Adjusting biaxial strain in the (110) plane to reach a target in-plane stress for Fe7Co4Ni3 (P4/mmm)

Search over biaxial strain in the (110) plane for Fe7Co4Ni3 (P4/mmm): the in-plane stress should come to -5.2 GPa within 0.9 GPa. Calculations: PBEsol, the unnamed code. Calculations can be done at -2.4, -1.2, +1.2 and +2.4 % only.

Starting at +1.2 %, the result is 4.1 GPa. Current value: too high. It is known that more stretching needs more tensile stress. This points to -2.4 % as the next setting, and it gives -10.7 GPa. On a straight line through the last two runs, the target falls at about -1.1 %. The run at -1.2 %, closest to that, gives -5.0 GPa. This is within the tolerance, so the search ends.